**Biaxial strain in the (0001) plane as a means to set the volume per atom of HfTi3WC5 (R3m)**

The target is a volume per atom of 10.623 Å³ ± 0.010 Å³ for HfTi3WC5 (R3m). The required biaxial strain in the (0001) plane is found from PBE runs in VASP. The accessible settings are restricted to -1.5, -1, -0.5 and 0 %.

At 0 %, the result is 10.693 Å³.

The value is too high. Since stretching a crystal usually gives it more volume, the next setting is −1 %, which gives 10.543 Å³.

The linear estimate is about −0.47 %. Its nearest available setting, −0.5 %, returns 10.618 Å³.

This is within tolerance of the target, and no further runs are needed.